The pressure at which the volume per atom of Fe2Co3Au3 (Pmmm) reaches 13.09 Å³, within 0.05 Å³, was determined from EAM calculations performed with LAMMPS. Only the settings 0, 4, 8 and 16 GPa could be sampled in the calculations.

A first run at 0 GPa gave 13.39 Å³. The value obtained so far was too high. Since pressure lowers the volume per atom, the search moved to 4 GPa, which gave 13.08 Å³. This result agrees with the target within the tolerance, so that no further runs were required.